Screening crystals that contain hafnium for a specified volume per atom

This entry documents a search among 10 crystals that contain hafnium for a volume per atom of 20.44 Å³ (tolerance 0.30 Å³), evaluating candidates individually with SevenNet-l3i5 in SevenNet.

Listed below is the mean atomic mass of each candidate, which is known beforehand.

```
candidate,structure,mean atomic mass (u)
SrHfTiPbO6,Pmm2,62
Hf2Au,I4/mmm,185
Sr3Hf2O7,I4/mmm,61
HfZn2SnO6,R3,52
HfFe2,cubic Laves,97
ZrHfGe2O8,C222,45
Ca2HfSnO6,Fm-3m,47
HfTi4Ta5Si6,Amm2,90
Sr3HfSnO7,I4mm,56
ZrHf,R-3m,135
```

Earlier results for crystals that contain hafnium show that those with a higher mean atomic mass mostly have a larger volume per atom. This guides the choice of the next candidate.

The first calculation, for Sr3Hf2O7, yields 14.98 Å³.

Too low, so the search moves to a higher mean atomic mass. HfFe2, with 97 u, gives 14.22 Å³.

Contrary to the tendency assumed, HfFe2 gives a result further from the target. Other factors besides the mean atomic mass evidently play a part. Since the result is below target, Hf2Au is chosen for its higher mean atomic mass of 185 u. It gives 20.64 Å³.

As the result falls within the tolerance, this crystal is the one the search was for.